We look for the biaxial strain in the (0001) plane that brings the band gap of ZnSiN2 (R3m) to 0.87 eV (tolerance 0.01 eV), using LDA in ABINIT. The geometries are those relaxed beforehand with PBE. Runs are possible only at -3, -2, -1 and 0 %.

A run at 0 % opens the search with 0.68 eV.

The first run uses the setting at one end of the range and gives a value that is too low. Only settings on one side remain, so −1 % comes next. It gives 0.76 eV.

A straight line through the last two runs reaches the target near −2.4 %. The nearest available setting is −2 %, which gives 0.83 eV.

A linear estimate places the target at about −2.6 %. Since −3 % is the nearest available setting, the next run uses it and gives 0.87 eV.

At −3 %, with 0.87 eV, the target of 0.87 eV is met. The search takes four runs.